For WMo (Pmmm), the volume per atom should come to 15.228 Å³, within 0.040 Å³. Calculations with PBEsol in VASP determine the biaxial strain in the (100) plane needed. Calculations are available only at the following settings: -4.5, -3, -1.5 and 0 %.

A first calculation at 0 % yields 15.536 Å³. So far the result is too high. It is known that stretching a crystal usually gives it more volume. The search therefore continues with −3 % and obtains 14.972 Å³. A straight line through the last two runs reaches the target at about −1.6 %. The nearest available setting is −1.5 %, which gives 15.242 Å³. Here the result meets the tolerance, and the search ends.